This section identifies which of 14 crystals of space group Cmcm that contain sulfur has a formation energy of −0.45 eV/atom, within 0.08 eV/atom. The formation energy is calculated for one candidate at a time with MACE-MPA-0 in MACE 0.3.16.

The table below lists the volume per atom of each candidate, taken from earlier calculations.

```
candidate  volume per atom (Å³)
TaSbS5                     35.8
SrCuSO                     19.3
Sn2PbSeS2                  26.8
CsLuCdS3                   29.1
Ni3Se2S                    17.0
CaSe4S                     30.8
BaMgSO                     21.0
Li2SO4                     10.3
BaPdS2O                    20.8
BaCdSO                     22.5
MgSO4                      11.5
SrScCuS3                   20.2
BaZnSO                     20.2
ScBiSO2                    16.2
```

In earlier work on crystals of space group Cmcm that contain sulfur, crystals with a larger volume per atom were mostly found to have a higher formation energy. The search uses this tendency to select candidates.

1. The initial calculation, for ScBiSO2, yields −2.01 eV/atom.
2. As the result falls short of the target, the next candidate has a larger volume per atom. This is CaSe4S, at 30.8 Å³, which gives −0.48 eV/atom.

This crystal thus meets the target of −0.45 eV/atom within the tolerance and ends the search after two runs.